The workflow calculates the maximum zone-centre phonon frequency without LO shift of 11 crystals of space group Pm-3, one at a time. It stops when a result lies within 7.00 cm⁻¹ of 520.15 cm⁻¹. The calculations use PET-MAD-S 1.6 in UPET 0.3.1. The mean atomic mass of every candidate is already known and is listed below.

```
candidate,mean atomic mass (u)
Al7Mo,35.60
Lu6CdAu,169.90
AlGaMo6,84.05
Nb6AlIn,87.40
Ti6AuIr,84.55
Lu6InAu,170.20
Nb6BiSb,111.02
Nb6AlAs,82.42
Nb7Mo,93.29
Lu6AuHg,180.92
IrMo7,107.98
```

For crystals of space group Pm-3, earlier results show a trend. Where the mean atomic mass is higher, the maximum zone-centre phonon frequency without LO shift is mostly lower. The choice of candidates follows this trend. Ti6AuIr is calculated first. It gives 295.69 cm⁻¹. The value is too low. Al7Mo is calculated next, because its mean atomic mass of 35.60 u is lower. The result is 523.53 cm⁻¹. Its result matches the target of 520.15 cm⁻¹ within the tolerance. This crystal is the one sought.